Selecting crystals that contain nitrogen by median optical transition energy

This entry searches 8 crystals that contain nitrogen for a median optical transition energy of 4.12 eV within 0.20 eV. Each candidate is calculated in turn with PBEsol in GPAW. Earlier calculations provide the band gap for all candidates, as shown here.

```
candidate    structure  band gap (eV)
CuTeCN          P6_3mc           1.38
Al2AsN              Cm           1.29
Al3B3SbP2N3       P31m           0.52
Si5SnN8             Pm           2.96
CaMg2PN         P4/mmm           0.27
Ge2PN3            P2_1           0.69
ZnSiN2          Pna2_1           3.42
SiC2N4           Pn-3m           4.21
```

Among crystals that contain nitrogen, a larger band gap has mostly gone with a higher median optical transition energy in earlier results. The choice of the next candidate relies on this, within crystals that contain nitrogen only.

First candidate: SiC2N4, giving 5.93 eV.

Above target, so a smaller band gap is needed. ZnSiN2, at 3.42 eV, gives 8.46 eV.

The result for ZnSiN2 moved away from the target, against the rule of thumb, so the band gap is not all that counts. The search continues. The next candidate, CaMg2PN, has a smaller band gap of 0.27 eV and gives 3.27 eV.

A linear estimate through the last two points gives a band gap of about 0.79 eV, so Ge2PN3, at 0.69 eV, is next. It yields 4.10 eV.

The search stops here, since this crystal meets the target. Total: four runs.